**Matching a set mean nearest-neighbour distance among crystals that contain silicon**

Using SevenNet-0 in SevenNet 0.13.0, candidates from 13 crystals that contain silicon are calculated in turn to find a mean nearest-neighbour distance of 2.729 Å, within 0.040 Å. Each candidate is listed with its mean atomic mass, which is already known.

| candidate | structure | mean atomic mass (u) |
|---|---|---|
| CoNiPd2Si8 | Pmmm | 46 |
| HfMoSi | Pnma | 101 |
| HfNiRuSi2 | I-4m2 | 79 |
| SiO2 | P6_3/mmc | 20 |
| SiPb | wurtzite | 118 |
| NbSi7C8 | P3m1 | 24 |
| CaSiSnO5 | C2/c | 33 |
| TiSiO4 | I-4 | 23 |
| ZrSi2 | Cmcm | 49 |
| Co3Pt2Si3Ge2 | P3m1 | 80 |
| Si4Sn | Cm | 46 |
| Si4Ge3Sn | Pmm2 | 56 |
| Li2CdSi | Heusler | 39 |

For crystals that contain silicon, earlier calculations found a larger mean nearest-neighbour distance mostly where the mean atomic mass is higher. The next candidate is picked on that basis.

1. Starting with HfNiRuSi2: 2.448 Å.
2. To raise the result, the next crystal has a higher mean atomic mass: SiPb, at 118 u. Its calculation gives 2.735 Å.

This is the crystal sought, and the search ends.